### Picking a candidate from crystals that contain selenium by band gap

This memo tracks a search through 8 crystals that contain selenium for a band gap of 1.99 eV, within 0.03 eV. Each candidate is run separately with PBE0@PBE in GPAW 26.7.0. Structural relaxation was done separately and earlier, with PBE+D3(BJ).

For reference, the known values of mean atomic mass are:

| candidate | mean atomic mass (u) |
|---|---|
| W3MoSe12 (P4) | 99.7 |
| GaSe (P-6m2) | 74.3 |
| GaIn3Te2Se2 (Cm) | 103.4 |
| Sn4Se5S3 (P3m1) | 80.5 |
| W4Se3S5 (P3m1) | 94.4 |
| Zr2HfSe6 (R-3) | 92.8 |
| GaInSeS (P3m1) | 73.9 |
| WMoSe2S2 (Pm) | 83.6 |

For crystals that contain selenium, earlier results point to a trend: as the mean atomic mass goes up, the band gap mostly goes down. So a higher mean atomic mass suggests a smaller band gap, and we pick accordingly.

For the first candidate, GaInSeS, the band gap is 2.03 eV.

Too high. Next is GaSe, whose mean atomic mass is higher at 74.3 u, and it gives 2.19 eV.

GaSe moved us further from the target, contrary to the rule of thumb. So mean atomic mass alone does not decide it, and we continue. Since the value is too high, we try Sn4Se5S3, which has a higher mean atomic mass of 80.5 u. Result: 2.00 eV.

So this is the one, and the search ends here.